Goal: a Debye temperature of 338 K ± 30 K among 14 crystals of three elements. Candidates are calculated one by one (MACE-MPA-0+D3(BJ), MACE).

The table lists the mean nearest-neighbour distance of every candidate, as known from earlier calculations.

\begin{tabular}{lrr}
\hline
candidate & structure & mean nearest-neighbour distance (Å) \\
\hline
YAlO3 & R32 & 2.014 \\
ScInO3 & Pmn2\_1 & 2.152 \\
LaAlO3 & R-3c & 2.025 \\
TiSiO4 & I4\_1md & 1.799 \\
TiSiO4 & Cmmm & 1.819 \\
SiSnC2 & P-4m2 & 1.981 \\
TaCuO3 & R-3c & 2.006 \\
Hg3TeS2 & C2 & 2.491 \\
Li2MgO2 & P-3m1 & 1.967 \\
MnGa2O4 & spinel & 2.028 \\
Sc3Ga5N8 & I-4m2 & 1.985 \\
MnCdSe2 & Cm & 2.560 \\
BeSnAs2 & R3m & 2.373 \\
Ga3InSb4 & P-43m & 2.683 \\
\hline
\end{tabular}

Earlier results for crystals of three elements show that those with a larger mean nearest-neighbour distance mostly have a lower Debye temperature. This guides the choice.

Start with YAlO3: 601 K. The result is too high. BeSnAs2, with the larger mean nearest-neighbour distance of 2.373 Å, follows and gives 288 K. Too low. Next is ScInO3, whose mean nearest-neighbour distance is smaller (2.152 Å). Result: 439 K. The search closes without a find. Between 2.152 Å and 2.373 Å, where the results and the guiding rule put the mean nearest-neighbour distance of the wanted crystal, there is no untried candidate. Of all results, the one for BeSnAs2 came closest, at 288 K.